For Sn (P6_3/mmc), we look for the biaxial strain in the (11-20) plane at which the density comes to 5.881 g/cm³, allowing 0.009 g/cm³ either way. We use GFN1-xTB in tblite for each calculation. The available settings are -3, -2, -1 and 0 %, and runs can only be done at these values.

The calculation at 0 % comes first and gives 5.710 g/cm³.
Our result is too low, so we need to move the setting. We know that stretching a crystal usually lowers its density. That points us to −2 %, which gives 5.826 g/cm³.
The linear estimate from the last two runs is about −2.9 %. The closest setting we can use is −3 %, which gives 5.882 g/cm³.
This result is within the tolerance, and we are done after three runs.